Which of 11 crystals of three elements has an effective hole mass of 0.596 mₑ, within 0.070 mₑ? We calculate the effective hole mass for one candidate at a time with PBE in FLEUR. We used crystal structures relaxed earlier with PBEsol. The table below summarizes what earlier calculations give for the band gap of each candidate.

| candidate | structure | band gap (eV) |
|---|---|---|
| SrGa2As2 | P2_1/c | 1.01 |
| Zn3SeS2 | P3m1 | 1.62 |
| HfPtGe | half-Heusler | 1.17 |
| Ca2SeS | P4/mmm | 2.11 |
| SiSn3O8 | Immm | 1.48 |
| Li2CuCl3 | P-3m1 | 2.45 |
| TaFeSb | half-Heusler | 0.87 |
| MgZnO2 | P-6m2 | 1.31 |
| Zn4S3O | Cm | 0.81 |
| CaBrCl | P2/m | 4.83 |
| SrZn2P2 | P-3m1 | 0.81 |

Earlier work on crystals of three elements suggests a helpful rule for them: where the band gap is larger, the effective hole mass is mostly larger as well. This guides the choice.

1. First up is SrZn2P2, which gives 0.218 mₑ.
2. The last result is too low, which points to a crystal with a larger band gap. For MgZnO2, with 1.31 eV, we get 1.025 mₑ.
3. A linear estimate through the two most recent results gives a band gap of about 1.04 eV. Of the candidates still available, SrGa2As2 lies nearest at 1.01 eV, and its result is 0.580 mₑ.

That settles it: this is the crystal the search set out to find.